### Finding the biaxial strain in the (010) plane that gives Cd7Te2Se2S3 (Imm2) the wanted strain normal to the plane

Goal: find the biaxial strain in the (010) plane that brings the strain normal to the plane of Cd7Te2Se2S3 (Imm2) to −0.93 % within 0.10 %, using SevenNet-l3i5 calculations in SevenNet. Runs are available only at -1, -0.5, +0.5 and +1 %.

A first calculation at +0.5 % yields −0.47 %. Status: the value is too high. From physics, a crystal that is stretched in a plane usually gets thinner across it. I therefore ran +1 % next, which returned −0.93 %. With −0.93 % at +1 %, the target of −0.93 % is met.